At which shear strain between [110] and [001] does the minimum direct gap of CaO (rock salt) reach 4.574 eV, within 0.005 eV? Calculations with r2SCAN+D4 in the unnamed code should answer this. The available settings are 0, +1.8, +3.6 and +5.4 %, and no others.

The first run, at +3.6 %, gives 4.503 eV. That is too low. One run alone does not tell which way to go, so the next is at 0 %. It gives 4.571 eV. That matches 4.574 eV within the tolerance, so no more runs are needed.